Using SIESTA 5.4.2 with LDA, we search for the share of Ni replaced by Pd at which the mean nearest-neighbour distance of Ni3Pt2 (C2/m) equals 2.681 Å, allowing 0.010 Å. Runs can be performed at 0, 33.3, 66.7 and 100 %, but not at any intermediate setting.

The first calculation, at 100 %, yields 2.716 Å. Starting from an extreme setting, the first result came out too high. This leaves the settings on one side only, and the next run, with 33.3 %, yields 2.578 Å. The target lies between the results at 33.3 % and 100 %, so we try 66.7 % in between, which gives 2.657 Å. The target of 2.681 Å lies between the results for 66.7 % and 100 %, which are neighbouring settings, but neither is within the tolerance. The closest is 66.7 %, with 2.657 Å. A straight line between the two results reaches the target at about 80 %.